**Locating the pressure that yields a desired density for Ge3Sn4C (P-43m)**

For Ge3Sn4C (P-43m), we vary the pressure until the density matches 5.76 g/cm³ to within 0.02 g/cm³, calculated with PBE in VASP. Only the settings 0, 1.5, 3 and 4.5 GPa are admissible for the calculations.

The search begins at 0 GPa, with a result of 5.60 g/cm³.

The value obtained so far is too low. It is known that pressure raises the density, so the search moves to 3 GPa and obtains 5.88 g/cm³.

A straight line through the last two runs reaches the target at about 1.7 GPa. The nearest available setting, 1.5 GPa, gives 5.75 g/cm³.

The search is complete after three runs, since this value matches the target within the tolerance.